# Finding the biaxial strain in the (0001) plane at which Si3N4 (P31c) reaches a target minimum direct gap

We determine at what biaxial strain in the (0001) plane the minimum direct gap of Si3N4 (P31c) comes to 5.902 eV within a tolerance of 0.020 eV. The calculations are carried out with LAK in VASP 6.6.1. Before these calculations, the crystal structures had been relaxed with PBEsol. Only the settings -1, -0.5, 0, +0.5 and +1 % are admissible in the runs, which means that the search proceeds over these values alone.

At 0 %, the starting point of the search, the result is 5.808 eV. Because the value is too low and the direction of the change is not yet known, a second calculation is carried out at +0.5 %, giving 5.704 eV. The linear estimate from the last two runs places the target at roughly -0.45 %, so the next run is made at -0.5 %, the nearest setting available. It gives 5.910 eV. Since this falls inside the tolerance, the search ends, after three runs in total.